We calculate the transverse speed of sound of 12 crystals of space group Cm one by one with PET-OMat-S in UPET until one lands within 0.08 km/s of 2.24 km/s.

Earlier calculations give the mean nearest-neighbour distance of each candidate, as listed below.

| candidate | mean nearest-neighbour distance (Å) |
|---|---|
| NiCu2Pt | 2.5661 |
| Co3NiRuSi10 | 2.3084 |
| ZrTi6C2N5 | 2.1118 |
| Au3SiSn3 | 2.7001 |
| AlInBAs3 | 2.2683 |
| Al2In4As3P3 | 2.5213 |
| Ge2PbTe2Se | 2.7747 |
| Al3InSb3As | 2.6245 |
| TiTa3Nb2C3 | 2.1768 |
| Si5Ge5SnC | 2.2677 |
| Al3Ga3Sb4As2 | 2.5619 |
| ZrHf5CN5 | 2.2542 |

The choice draws on earlier results for crystals of space group Cm: where the mean nearest-neighbour distance is larger, the transverse speed of sound is mostly lower.

1. The search begins with Au3SiSn3. Its transverse speed of sound comes out at 1.14 km/s.
2. The result falls short of the target. We move to a smaller mean nearest-neighbour distance and take Al3Ga3Sb4As2 (2.5619 Å), which yields 2.57 km/s.
3. A straight line through the last two results puts the target at a mean nearest-neighbour distance of about 2.5938 Å. The closest remaining candidate is NiCu2Pt, at 2.5661 Å, and it gives 2.23 km/s.

This crystal fits the target of 2.24 km/s, and the search stops here.